At what biaxial strain in the (001) plane does Ge3PbSe4 (Pm) get a minimum direct gap of 1.972 eV, within 0.006 eV? Calculations with B3LYP in VASP answer that. Before these runs, all structures were relaxed with r2SCAN+rVV10. Settings other than -1.5, 0, +1.5 and +3 % could not be run, so only those values are covered.

The first run, at 0 %, gives 1.926 eV. That is too low, and one run doesn't show which way to go, so the second run is at +1.5 %. It gives 1.976 eV. That is within tolerance of the target, so the search stops here.